Using LDA in SIESTA 5.4.2, we calculate the density of 16 crystals of space group P4/nmm one after the other until one reaches 7.2 g/cm³ within 0.3 g/cm³. For every candidate the mean atomic mass is already known. The table gives it.

\begin{tabular}{lr}
\hline
candidate & mean atomic mass (u) \\
\hline
KCdSb & 91.1 \\
TiAu & 122.4 \\
SnPbO2 & 89.5 \\
RbNaS & 46.8 \\
KLiTe & 57.9 \\
KLiS & 26.0 \\
NaLiS & 20.7 \\
BaSrF4 & 50.2 \\
KLiSe & 41.7 \\
HfSiSe & 95.2 \\
CuSnO2 & 53.6 \\
MgSn2O3 & 51.6 \\
ZrSO & 46.4 \\
SrHCl & 41.4 \\
CaClF & 31.5 \\
CoSe & 69.0 \\
\hline
\end{tabular}

Among crystals of space group P4/nmm, a higher mean atomic mass mostly goes with a higher density, as earlier results show. The search uses this relation to choose its candidates. We take NaLiS first and obtain a density of 2.1 g/cm³. This result is too low, so we turn to a crystal with a higher mean atomic mass: CoSe, whose mean atomic mass is 69.0 u. It gives 7.1 g/cm³. The result meets the target of 7.2 g/cm³, so this crystal is the one sought.